Among 11 crystals of three elements, we look for one with a maximum zone-centre phonon frequency without LO shift of 183 cm⁻¹, within 20 cm⁻¹. The maximum zone-centre phonon frequency without LO shift is calculated with MACE-MPA-0 using MACE 0.3.16, for one candidate after another.

We start from the mean atomic mass, which is known for all candidates. It is listed here:

| candidate | mean atomic mass (u) |
|---|---|
| Co4NiRu5 (P4/mmm) | 80 |
| TiVC (R3m) | 37 |
| CsSnBr3 (cubic perovskite) | 98 |
| Ge2TeS3 (Ima2) | 62 |
| Al3Cu2Ru (Fmm2) | 52 |
| MnCu3Sb2 (P4mm) | 82 |
| ScNb3Al12 (P4mm) | 40 |
| Ti2NbAl3 (P-3m1) | 45 |
| TiSiO4 (P321) | 23 |
| TiWO4 (P2_1/c) | 49 |
| Cu3BiTe4 (I-42m) | 114 |

The choice is guided by earlier results for crystals of three elements. In these, a higher mean atomic mass mostly comes with a lower maximum zone-centre phonon frequency without LO shift.

For the first candidate, TiVC, the maximum zone-centre phonon frequency without LO shift is 566 cm⁻¹.

This is too high, so a crystal with a higher mean atomic mass comes next: Co4NiRu5, with 80 u. It gives 212 cm⁻¹.

A straight line through the last two results puts the target at a mean atomic mass of about 84 u. Of the remaining candidates, MnCu3Sb2 comes nearest, with 82 u, and gives 175 cm⁻¹.

This matches the target within the tolerance, so this crystal is the one we were looking for.